A hunt through crystals of space group R3m for a given minimum optical phonon frequency

Which of 9 crystals of space group R3m has a minimum optical phonon frequency of 146 cm⁻¹, within 4 cm⁻¹? We calculate the minimum optical phonon frequency for one candidate at a time, with PBE+D3(BJ) in VASP. Past calculations have worked out the volume per atom for each of these crystals. The table below collects them.

| candidate | volume per atom (Å³) |
|---|---|
| Zn2PBr | 23.3 |
| Zn2TeSe | 25.4 |
| AlGaSbAs | 25.7 |
| Sb2Te2S | 28.4 |
| Mg2BiBr | 32.4 |
| Mg2AsBr | 27.9 |
| GaInSe3 | 25.4 |
| WTeS | 20.3 |
| Mg2SbBr | 31.5 |

The choice follows a trend seen in earlier results for crystals of space group R3m. In these crystals, the minimum optical phonon frequency mostly falls as the volume per atom rises. A larger volume per atom usually means a lower minimum optical phonon frequency.

The first candidate is GaInSe3. Its minimum optical phonon frequency comes out at 31 cm⁻¹.

The result is below the target. We turn to a crystal with a smaller volume per atom: WTeS, at 20.3 Å³. Its result is 152 cm⁻¹.

To bring the value down, we need a larger volume per atom. Zn2PBr has 23.3 Å³ and gives 49 cm⁻¹.

The search has not found the crystal it was after. Its volume per atom should be between 20.3 Å³ and 23.3 Å³, judging by the results so far and by the rule that steered the search. None of the candidates not yet tried lies there. The nearest result was for WTeS, at 152 cm⁻¹.